We look for the pressure that brings the density of ZrC (rock salt) to 6.996 g/cm³ (tolerance 0.030 g/cm³), calculating with LDA in Quantum ESPRESSO 7.5. Calculations can be done at 0, 5, 10, 15 and 20 GPa and at no other setting.

We start at 0 GPa and get 6.858 g/cm³. We are too low at the moment. Since pressure raises the density, 10 GPa is the sensible next step. It comes out at 7.121 g/cm³. The linear estimate from the last two runs is about 5.2 GPa. The closest available setting is 5 GPa, and it gives 6.993 g/cm³. That matches 6.996 g/cm³ within the tolerance, so no more runs are needed.